Which of these 11 films with (11-20) faces reaches a surface energy of 0.16 J/m², within 0.02 J/m²? Candidates are calculated singly with PET-OMAD-S in UPET 0.3.1. Below, mean nearest-neighbour distance for each candidate, taken from earlier calculations.

```
candidate           crystal structure    film  mean nearest-neighbour distance (Å)
MgZnSe2(11-20)                   P3m1   8.3 Å                                2.431
CdHg4Te4Se(11-20)                 R3m   9.1 Å                                2.718
KNaGe7(11-20)                    P3m1   6.3 Å                                2.651
Ge4SnTe2S3(11-20)                 R3m   6.0 Å                                2.501
PdTeSe(11-20)                    P3m1   7.9 Å                                2.546
Si7Pb(11-20)                      R3m   3.9 Å                                2.370
ScAl2P3(11-20)                  P-6m2   3.6 Å                                2.396
Al2Ga2Sb3As(11-20)                R3m  10.8 Å                                2.567
ZrTiC(11-20)                      R3m   4.8 Å                                2.081
AlInSbAs(11-20)                  P3m1   6.5 Å                                2.537
GaInSbAs(11-20)                   R3m   4.4 Å                                2.529
```

Use the trend found earlier for films with (11-20) faces: a larger mean nearest-neighbour distance mostly means a lower surface energy.

1. Calculating MgZnSe2(11-20) first yields a surface energy of 0.37 J/m².
2. To bring the value down, we choose a larger mean nearest-neighbour distance. GaInSbAs(11-20) has 2.529 Å and gives 0.36 J/m².
3. Since the value is too high, PdTeSe(11-20) follows, its mean nearest-neighbour distance being larger at 2.546 Å. It yields 0.82 J/m².
4. The result for PdTeSe(11-20) moved away from the target, against the rule of thumb, so mean nearest-neighbour distance is not all that counts. The search goes on. To bring the value down, we choose a larger mean nearest-neighbour distance. CdHg4Te4Se(11-20) has 2.718 Å and gives 0.16 J/m².

The search ends here: this crystal is the one sought, after four runs.